At which biaxial strain in the (100) plane does Al6Se7 (P2_1/m) attain a mean nearest-neighbour distance of 2.555 Å, within 0.001 Å? The question was addressed by a series of PBE calculations in VASP. Runs can be carried out at -1, 0, +1 and +2 % and at no other settings.

Starting at 0 % gave 2.548 Å. Because stretching a crystal usually moves its atoms apart, a result that is too low indicates on which side the next setting lies. +2 % was therefore run, giving 2.555 Å. This lies within the tolerance, and the search was completed.